This search sought the biaxial strain in the (0001) plane giving Nb2CN (R-3m) a volume per atom of 11.33 Å³, within 0.02 Å³. All runs used SevenNet-l3i5 with SevenNet. Runs were possible only at 0, +1.2, +2.4 and +3.6 %.

The first run, at 0 %, gave 11.23 Å³. It is known that stretching a crystal usually gives it more volume. Because the current value was too low, +1.2 % was chosen next. It gave 11.34 Å³.

This was close enough to 11.33 Å³ to end the search. In total it took two runs. An interpolation between the runs placed an exact value of 11.33 Å³ at about +1.09 %.